We want the biaxial strain in the (100) plane that brings the density of states near the Fermi level of MnRuP2 (P2_1/m) to 0.38 states/eV per atom, allowing 0.01 states/eV per atom either way. Calculations with r2SCAN in VASP settle this. The geometries come from an earlier relaxation with PBEsol. The settings we can compute are limited to -4.5, -3, -1.5 and 0 %.

To begin with, we calculate at 0 % and get 0.45 states/eV per atom. A first run at the outermost setting gave a value that was too high. The only way to go from there is toward the other end, so we tried −1.5 % next and got 0.37 states/eV per atom. That is inside the tolerance for a target of 0.38 states/eV per atom, so we stop after two runs.